To find the biaxial strain in the (0001) plane giving Li2Sn2C3 (R3m) a volume per atom of 14.022 Å³ (tolerance 0.030 Å³), a series of PBEsol calculations was carried out in VASP 6.6.1. Runs can be carried out at -0.8, 0, +0.8 and +1.6 %, and nowhere in between.

Starting at 0 %, the result is 13.867 Å³.
At this stage the result is too low. It is known that stretching a crystal usually gives it more volume, so the search moved to +1.6 %, which gave 14.202 Å³.
On a linear estimate from the two latest runs, the target lies near +0.74 %. The nearest setting is +0.8 %, giving 14.033 Å³.
This meets the target within the tolerance, so the search is complete after three runs.